The target is a formation energy of −0.161 eV/atom within 0.010 eV/atom. Candidates are 11 crystals of space group R3m that contain phosphorus, calculated successively with SevenNet-0 in SevenNet. The mean atomic mass, already known, is listed for each candidate:

```
candidate   mean atomic mass (u)
Al3InSb2P2                  62.7
Al5As3P2                    42.2
In5As3P2                    86.1
In5SbAs2P2                  90.8
Li2Zn2PN                    31.6
GaIn3Sb2P2                  90.0
HgRuP2                      90.9
HgRuBiP                    135.4
GaInAsP                     72.6
Ga5As3P2                    63.5
Li2Cd2PN                    47.3
```

Earlier results for crystals of space group R3m that contain phosphorus show that a higher mean atomic mass mostly goes with a higher formation energy, which guides the choice.

The first candidate, Al3InSb2P2, gives −0.277 eV/atom. The result falls short of the target. Next is In5As3P2, with a higher mean atomic mass of 86.1 u, which yields −0.220 eV/atom. The value is too low. HgRuP2, with a higher mean atomic mass (90.9 u), gives 0.005 eV/atom. The value is too high. GaIn3Sb2P2, with a lower mean atomic mass (90.0 u), gives −0.154 eV/atom. With this result, the crystal matching −0.161 eV/atom is found.